# Screening crystals of space group I-4m2 for a chosen minimum direct gap

The task is to find which of 12 crystals of space group I-4m2 reaches a minimum direct gap of 1.67 eV ±0.10 eV. Candidates are run one by one with HSE06 in VASP. Relaxation was done separately, with PBE. Known mean atomic mass of each candidate:

| candidate | mean atomic mass (u) |
|---|---|
| Zn5TeSe2S2 | 67.66 |
| Al2InP2N | 40.79 |
| AlIn2SbP2 | 73.39 |
| Al5As4P | 46.56 |
| Ga3AsP2 | 57.67 |
| Ga5As4P | 67.93 |
| Cd5Te2S3 | 91.34 |
| Al3AsP2 | 36.30 |
| Cd5Se3S2 | 86.31 |
| In3AsP2 | 80.22 |
| TaAlO4 | 45.32 |
| HfTiO4 | 48.39 |

Going by past results for crystals of space group I-4m2, those with a higher mean atomic mass mostly show a smaller minimum direct gap, and the candidate is chosen accordingly. Starting with TaAlO4: 3.95 eV. Too high. A higher mean atomic mass should help, so Cd5Se3S2 (86.31 u) comes next and yields 1.62 eV. So this one matches 1.67 eV, and the search ends here.